Finding the biaxial strain in the (0001) plane at which Ga3InSe4 (P3m1) reaches a target minimum direct gap

For Ga3InSe4 (P3m1), the biaxial strain in the (0001) plane giving a minimum direct gap of 1.599 eV within 0.020 eV is located with HSE06@PBE calculations in GPAW 26.7.0. All crystal structures were relaxed beforehand with PBE+D3(BJ). Computations were restricted to -1.5, -1, -0.5 and 0 %.

The calculation at 0 % comes first and gives 1.232 eV. With the first run at an end of the range and its value too low, the remaining candidates all lie on one side. -1 % comes next and yields 1.472 eV. A straight line through the last two runs reaches the target at about -1.53 %. The nearest available setting, -1.5 %, gives 1.593 eV. The target of 1.599 eV is thus met within tolerance, after three runs.